For CoSi2 (fluorite), the density is to reach 5.168 g/cm³, within 0.004 g/cm³. The biaxial strain in the (001) plane needed for this is found with LDA calculations in CP2K. Runs are available only at -1, -0.5, 0, +0.5 and +1 %.

The first setting is 0 %. It gives 5.213 g/cm³. The result so far is too high. Since stretching a crystal usually lowers its density, the next setting is +0.5 %. It gives 5.191 g/cm³.

A straight line through the last two points crosses the target at about +1.02 %. The run at +1 %, the nearest setting, gives 5.169 g/cm³. This is within the tolerance. The search ends here.